We sought the pressure at which the band gap of NaH (rock salt) reaches 3.86 eV, within 0.04 eV, using LDA calculations in Elk. Each structure had been relaxed with PBEsol before the present calculations. Within this study, runs can be made at 0, 3, 6 and 12 GPa and at no other setting.

We started at 0 GPa, which gives 3.45 eV. 6 GPa was tried next, because the first run, made at the end of the range of settings, gave a value that was too low and left candidates on one side only. It gave 3.73 eV. The last step went in the right direction but not far enough, so we continued to 12 GPa, which gives 3.93 eV. The search ended without a match. Although the target of 3.86 eV falls between the results for 6 GPa and 12 GPa, which are adjacent settings, both lie outside the tolerance. Of the two, 12 GPa comes closest (3.93 eV). A straight line between them reaches the target at roughly 9.9 GPa.